We want the pressure at which the lattice parameter c of Al2AsP (P3m1) comes to 12.949 Å, give or take 0.005 Å. Calculations with PET-OMat-S in UPET should tell us. We can run the calculations at 0, 0.5, 1, 1.5 and 2 GPa and at no other settings.

First up is 0 GPa, giving 13.007 Å. So far the result is too high. We know that pressure usually shortens the lattice parameters, so that points to 0.5 GPa as the next setting. It gives 12.978 Å. A straight line through the last two runs reaches the target at about 1.00 GPa. The nearest available setting is 1 GPa, which gives 12.950 Å. That is inside the tolerance, so the search stops here after three runs.